## Which of the crystals of the CsCl type has the maximum zone-centre phonon frequency without LO shift I want?

I look for a maximum zone-centre phonon frequency without LO shift of 212.36 cm⁻¹, within 8.00 cm⁻¹, among 9 crystals of the CsCl type. The calculations are done with r2SCAN in VASP, one crystal at a time.

Earlier calculations give me the bulk modulus for each candidate, as follows.

```
candidate  bulk modulus (GPa)
MgPd                      104
CsI                        12
YHg                        74
AlRu                      224
AlRh                      216
MgAg                       71
TiNi                      174
LaAg                       55
ThP                       110
```

Earlier results tell me that, for crystals of the CsCl type, the maximum zone-centre phonon frequency without LO shift mostly follows the bulk modulus. This guides which candidate I try next.

I start with LaAg, whose maximum zone-centre phonon frequency without LO shift comes out at 94.65 cm⁻¹.

That is too low, so I turn to a crystal with a higher bulk modulus: ThP, at 110 GPa. It gives 185.75 cm⁻¹.

The value falls short, so I look for a higher bulk modulus and pick TiNi, at 174 GPa. Its result is 211.67 cm⁻¹.

That is within the tolerance, so this is the crystal I was looking for.